# MgGeO3 (R-3): finding the pressure for a given volume per atom

Target: a volume per atom of 9.87 Å³ for MgGeO3 (R-3), within 0.02 Å³. Variable: pressure. Method: revPBE+D3(BJ) in CP2K. Only the following settings are available: 0, 1.5, 3 and 6 GPa.

First run: 0 GPa, giving 9.97 Å³. Because pressure lowers the volume per atom and the current value is too high, the next setting to try is 1.5 GPa. This yields 9.88 Å³. The tolerance is met. The search stops here.